Using PBEsol in VASP 6.6.1, we searched for the strain along [100] under uniaxial stress at which the Fermi velocity of NiPtSi2 (P4mm) equalled 5.579 ×10⁵ m/s within 0.005 ×10⁵ m/s. Runs could be carried out only at 0, +1, +2 and +3 %, so the search was restricted to these settings.

We began at 0 % and obtained 5.630 ×10⁵ m/s. With the first run at the end of the available range and its result too high, every remaining candidate lay on one side. We took +2 % next and obtained 5.581 ×10⁵ m/s. This fell within the tolerance, so the search was complete after two runs.